We want to find the biaxial strain in the (100) plane at which Ti2AlGa (Cmmm) has a density of 4.955 g/cm³, give or take 0.009 g/cm³. The runs use PET-OMat-S in UPET. Calculations are possible at -1.5, -0.75, 0, +0.75 and +1.5 %, and at no other settings.

The first run, at -0.75 %, gives 5.045 g/cm³.

The current result is too high. It is known that stretching a crystal usually lowers its density, so the search continues with +0.75 %. This gives 4.957 g/cm³. This meets the target within the tolerance. The search took two runs in total.